Finding a crystal of chosen minimum direct gap among crystals that contain iodine

This brief searches 8 crystals that contain iodine for a minimum direct gap of 0.8 eV within 0.1 eV. Candidates are calculated one by one with PBEsol in the unnamed code.

For each candidate, the formation energy from earlier calculations is as follows.

| candidate | structure | formation energy (eV/atom) |
|---|---|---|
| FePI | Pmn2_1 | −0.18 |
| ScI3O9 | P6_3 | −1.08 |
| BaPIO2 | Cmcm | −1.94 |
| Cs4ZrHfI12 | R-3m | −1.47 |
| FeSbI | Pmn2_1 | −0.08 |
| SnPI | Cm | −0.08 |
| FeAsI | Pmn2_1 | −0.12 |
| Na2SiI5Br | I4mm | −0.84 |

Earlier results suggest that, within crystals that contain iodine, the minimum direct gap is mostly smaller where the formation energy is higher. This informs the next choice.

The search starts with ScI3O9, which gives 3.4 eV. Too high, so the search moves to a higher formation energy and takes FeSbI, with −0.08 eV/atom. The result is 0.4 eV. A straight line through the last two results puts the target at a formation energy of about −0.21 eV/atom. Of those left, FePI comes nearest (−0.18 eV/atom) and gives 0.8 eV. Close enough to 0.8 eV, so this crystal is the one looked for.